AlGaCo2 (P4/mmm) and the biaxial strain in the (110) plane needed for a target maximum zone-centre phonon frequency without LO shift

This search asks which biaxial strain in the (110) plane gives AlGaCo2 (P4/mmm) a maximum zone-centre phonon frequency without LO shift of 341.2 cm⁻¹, to within 2.0 cm⁻¹. Each step is a PBE calculation in GPAW. We can compute the crystal only at -1, 0, +1 and +2 %.

Starting at −1 %, we get 365.5 cm⁻¹. The search starts at an extreme setting, and the value there is too high. That leaves only one direction to go. Setting 0 % comes next and yields 355.3 cm⁻¹. A linear estimate places the target around +1.4 %. We take the nearest setting, +1 %, and obtain 346.0 cm⁻¹. The last step went the right way but not far enough, so we move on to +2 %. It gives 337.6 cm⁻¹. The target of 341.2 cm⁻¹ lies between the results for +1 % and +2 %, two neighbouring settings, yet neither result falls within the tolerance. The closer one is +2 %, with 337.6 cm⁻¹. A straight line between the two results reaches the target at about +1.6 %.